Search for a target density of states near the Fermi level among crystals of space group R-3m that contain rhodium

Among 9 crystals of space group R-3m that contain rhodium, the one with a density of states near the Fermi level of 0.7 states/eV per atom, within 0.1 states/eV per atom, is sought. Candidates are calculated one after another with PBEsol, using FLEUR MaX-R8.1. Structural relaxation preceded these calculations and was performed with PBE.

The following table gives the known mean atomic mass of every candidate.

```
candidate   mean atomic mass (u)
Li2ScVRh4                   65.2
Li2ScTiRh4                  64.8
Al2Cu3Rh3                   69.2
Y4MgScRh2                   78.8
Co2RhIr                    103.2
CoRh                        80.9
Li2ScNbRh4                  70.4
Li2ScTaRh4                  81.4
Al4NiRhRu2                  59.0
```

Among crystals of space group R-3m that contain rhodium, earlier calculations indicate that those with a higher mean atomic mass generally also have a higher density of states near the Fermi level, and the selection was made on this basis.

The search begins with CoRh, which gives 1.5 states/eV per atom.

The value exceeds the target. The next candidate therefore has a lower mean atomic mass: Al4NiRhRu2, at 59.0 u, which gives 0.2 states/eV per atom.

A linear estimate based on the two most recent results suggests a mean atomic mass near 67.4 u. Calculated next is Al2Cu3Rh3, the nearest remaining at 69.2 u, giving 0.7 states/eV per atom.

Its value lies within the tolerance, and it is thus the crystal sought.